The aim is to find the pressure at which the change in volume per atom of Zr2HfO6 (Immm) reaches -1.610 %, within 0.200 %. This is determined by a series of PBEsol calculations in VASP 6.6.1. Calculations are available only at the following settings: 4, 8, 12 and 16 GPa.

The search begins at 12 GPa, where the result is -4.131 %. As the result falls short of the target and its dependence on the setting is not yet known, a second point is taken at 16 GPa, which gives -5.330 %. A linear estimate from the two latest runs gives approximately 3.6 GPa. The nearest available setting is 4 GPa, where the result is -1.475 %. The target of -1.610 % is thereby met within the tolerance, and the search stops here.